Among 13 crystals that contain cobalt, the search looks for a density of 9.50 g/cm³, within 0.20 g/cm³. Each candidate is calculated in turn with SevenNet-0 in SevenNet 0.13.0. The mean atomic mass of each candidate is already known:

```
candidate          mean atomic mass (u)
TiTaCo2 (Pmm2)                    86.67
Fe2CoPt (I4/mmm)                  91.43
CoNiPd4Sn2 (Pmmm)                 97.59
CoNiPtRu (Pmmm)                  103.44
CoNiSiGe (Pmc2_1)                 54.59
MgCoO2 (P3m1)                     28.81
MgCo2Si (Heusler)                 42.56
MnFe3Co2 (P-3m1)                  56.72
ZrCoAs (P-42m)                    75.03
FeCo2SnC (P4/mmm)                 60.89
FeCo9 (P-6m2)                     58.62
Co2Rh (P-3m1)                     73.59
Fe3Co7 (Amm2)                     58.01
```

The choice is guided by earlier results for crystals that contain cobalt: where the mean atomic mass is higher, the density is mostly higher as well.

1. The search starts with ZrCoAs, which gives 7.21 g/cm³.
2. The result falls short, so the search moves to a higher mean atomic mass: CoNiPtRu (103.44 u) yields 13.39 g/cm³.
3. On a straight line through the last two points, the target lies near a mean atomic mass of 85.56 u. TiTaCo2 (86.67 u) is nearest and yields 10.39 g/cm³.

Outcome: no match. The results and the search rule set a window for mean atomic mass from 75.03 u to 86.67 u. No untried candidate lies in the window. The closest result was 10.39 g/cm³, for TiTaCo2.